Task: find which of 12 crystals that contain gallium has a mean nearest-neighbour distance of 2.725 Å within 0.030 Å, calculating the mean nearest-neighbour distance with PET-OMat-S in UPET for one candidate at a time.

Each candidate's mean atomic mass is known beforehand and given below.

```
candidate       structure  mean atomic mass (u)
AlGa4In3Sb8            Pm                 101.5
Ga2InBi2P           I-4m2                 117.2
AlGa3P2N2              Cm                  40.8
Al4GaInN6              Cm                  31.4
Al4GaSb5              R3m                  78.6
Al2GaInN4              Cm                  36.8
Ga2InAsN2            P3m1                  59.5
AlGaAsN              Pmm2                  46.4
Ga2In4As5N             C2                  82.3
ScGaInN3             C2/c                  45.3
AlGa2In3Sb3As3       P31m                  91.7
La3GaBr3            Pm-3m                 103.7
```

For crystals that contain gallium, earlier results link a higher mean atomic mass mostly to a larger mean nearest-neighbour distance. The next candidate is picked accordingly.

Start with ScGaInN3: 2.189 Å. The result is too low. AlGa2In3Sb3As3, with the higher mean atomic mass of 91.7 u, follows and gives 2.651 Å. A straight line through the last two results puts the target at a mean atomic mass of about 99.1 u. Nearest among those left is AlGa4In3Sb8 (101.5 u), which gives 2.723 Å. So this crystal is the one sought.